## Finding a wanted band gap among crystals that contain antimony

We search 12 crystals that contain antimony for a band gap of 0.65 eV within 0.05 eV, computing one candidate at a time with TASK in GPAW. Before these calculations, another method, PBEsol, relaxed the structures.

You start from the known mean atomic masses of the candidates, listed below.

| candidate | mean atomic mass (u) |
|---|---|
| KZnSb (P6_3/mmc) | 75.4 |
| GaAlSb2 (P-4m2) | 85.1 |
| Al3SbP2 (I-4m2) | 44.1 |
| Ga2SbAs (P3m1) | 84.0 |
| Al2SbAs (P-4m2) | 62.7 |
| Mg3SbH3 (Pm-3m) | 28.2 |
| Mg3Sb2 (P-3m1) | 63.3 |
| CaCd2Sb2 (P-3m1) | 101.7 |
| B4SbP3 (P-43m) | 32.2 |
| Ga2InSb3 (Imm2) | 103.3 |
| Al2SbAs (P3m1) | 62.7 |
| InAlSb2 (P3m1) | 96.3 |

For crystals that contain antimony, previous calculations show that mean atomic mass and band gap mostly move in opposite directions. A higher mean atomic mass thus points to a smaller band gap, and we choose accordingly.

For B4SbP3, the first candidate, you obtain 1.11 eV.

Since the value exceeds the target, Al2SbAs (P-4m2) comes next, with a higher mean atomic mass of 62.7 u. It gives 1.74 eV.

The rule of thumb fails for Al2SbAs (P-4m2), whose result lies further from the target. Other factors besides the mean atomic mass matter, and the search continues. To bring the value down, you take InAlSb2, with a higher mean atomic mass (96.3 u), and obtain 1.34 eV.

The value is too high. Next is Ga2InSb3, whose mean atomic mass of 103.3 u is higher, and the result is 0.63 eV.

The value is close enough to 0.65 eV, so this crystal is the answer.